The target is a minimum direct gap of 1.14 eV, within 0.10 eV, and the candidates are 14 crystals that contain cadmium. Calculations with r2SCAN+D3(BJ) in GPAW are run for one candidate after another.

Previous calculations have determined the formation energy of each candidate. These values are collected in the table below.

| candidate | formation energy (eV/atom) |
|---|---|
| K2CdBr2F2 (P4/mmm) | -2.2762 |
| ZnCd3Se2S2 (Cmm2) | -0.8077 |
| Cd2SO4 (P2/c) | -1.2850 |
| CdHgSeS (P3m1) | -0.5149 |
| HgCdTe2 (P-4m2) | -0.3574 |
| MgCdPI (P3m1) | -0.6067 |
| CdBr2 (R-3m) | -1.2397 |
| MgCdTe2 (R3m) | -0.7767 |
| Mg2CdSn5O8 (Pm) | -1.6342 |
| MgCd3Se2S2 (Cmm2) | -0.9799 |
| ZnCdSe2 (P-4m2) | -0.7661 |
| CdSe (wurtzite) | -0.7289 |
| Cs2CdCl2F2 (P4/mmm) | -2.3628 |
| ZnCdH4O4 (P2/m) | -1.1978 |

In earlier results for crystals that contain cadmium, the minimum direct gap mostly falls as the formation energy rises, so that a higher formation energy goes with a smaller minimum direct gap. The candidates are chosen accordingly.

The first crystal to be calculated is Cs2CdCl2F2, and the result is 4.54 eV. The result is above the target. The search therefore moves to a crystal with a higher formation energy, ZnCd3Se2S2 (-0.8077 eV/atom), which gives 1.39 eV. The last two results, joined by a straight line, meet the target at a formation energy of about -0.6843 eV/atom. Of the remaining crystals, CdSe (-0.7289 eV/atom) is closest. It gives 1.12 eV. The search is complete after three runs, because this crystal matches the target within the tolerance.